The question here is at which share of P replaced by As the density of ZnSiP2 (I-42d) reaches 4.72 g/cm³, within 0.06 g/cm³. We answer it with PBEsol calculations in GPAW. The list of possible settings is short: 0, 25, 50, 75 and 100 %. Nothing outside that list can be run.

A first run at 75 % gives 4.44 g/cm³. The value is below the target, and one point doesn't show us the direction. A second run at 100 % gives 4.73 g/cm³.

That is within the tolerance, and the search stops after two runs. If we interpolate between the runs, we would hit exactly 4.72 g/cm³ at about 99.1 %.